## A target band gap among crystals of space group P6_3/mmc that contain bismuth

Target: a band gap of 0.4 eV, within 0.1 eV. Candidates: 8 crystals of space group P6_3/mmc that contain bismuth. Each is calculated in turn with PBE, using Quantum ESPRESSO.

Each candidate's formation energy, as found in earlier calculations, is given in the table.

\begin{tabular}{lr}
\hline
candidate & formation energy (eV/atom) \\
\hline
NaBiO2 & -1.10 \\
LiBeBi & 0.02 \\
AlBiO3 & -1.90 \\
TiCuBi & 0.10 \\
Li3Bi & -0.54 \\
Ba3BiN & -0.82 \\
BiF3 & -2.40 \\
In2Bi & 0.00 \\
\hline
\end{tabular}

For crystals of space group P6_3/mmc that contain bismuth, a higher formation energy has mostly gone with a smaller band gap in earlier results, and the choice follows this.

TiCuBi is calculated first and gives 0.0 eV.

Too low, so next a crystal with a lower formation energy: In2Bi, at 0.00 eV/atom. It gives 0.0 eV.

The value falls short of the target, so the choice moves to a lower formation energy. Li3Bi (-0.54 eV/atom) gives 0.4 eV.

The search is over: this is the crystal sought. Total: three runs.